The aim is to find the strain along [100] under uniaxial stress at which the volume per atom of MnCrTl2Cl6 (P4/mmm) reaches 25.02 Å³, within 0.02 Å³. This is determined by a series of PBE calculations in GPAW. Calculations are available only at the following settings: -3, -2, -1 and 0 %.

The initial setting is 0 %. This gives 25.27 Å³. So far the value is too high. It is known that stretching a crystal usually gives it more volume. The search therefore moves to -2 %, and the result is 25.03 Å³. This agrees with the target of 25.02 Å³ within the tolerance, and the search ends after two runs.